To find which of 11 crystals of space group P2/c reaches a mean nearest-neighbour distance of 2.006 Å (within 0.030 Å), candidates were run one by one with PBE in GPAW.

For guidance, the table gives the already known mean atomic mass of every candidate.

\begin{tabular}{lr}
\hline
candidate & mean atomic mass (u) \\
\hline
ZnWO4 & 52.2 \\
TaAsP & 95.6 \\
Pb4SeS3 & 125.5 \\
Na3SbO4 & 31.8 \\
TiVSi4 & 35.2 \\
ScTaO4 & 48.3 \\
SiGeO4 & 27.5 \\
Na3BiO4 & 42.7 \\
AgAuTe4 & 135.9 \\
HfGeO4 & 52.5 \\
SiSn & 73.4 \\
\hline
\end{tabular}

Among crystals of space group P2/c, a higher mean atomic mass has mostly gone with a larger mean nearest-neighbour distance in earlier results, and the search uses this as a guide.

Run 1: AgAuTe4, with 2.732 Å.

Next, SiSn, picked for its lower mean atomic mass of 73.4 u because the last value was too high. It returns 2.609 Å.

Too high. Moving to a lower mean atomic mass, the next candidate is Na3SbO4 (31.8 u), which gives 2.127 Å.

That is too high, so a crystal with a lower mean atomic mass is next: SiGeO4, with a mean atomic mass of 27.5 u. It gives 1.809 Å.

After four runs, the search ends without a candidate. The guiding rule and the data collected place the required mean atomic mass between 27.5 u and 31.8 u, and no remaining untried candidate lies there. Closest result: Na3SbO4, with 2.127 Å.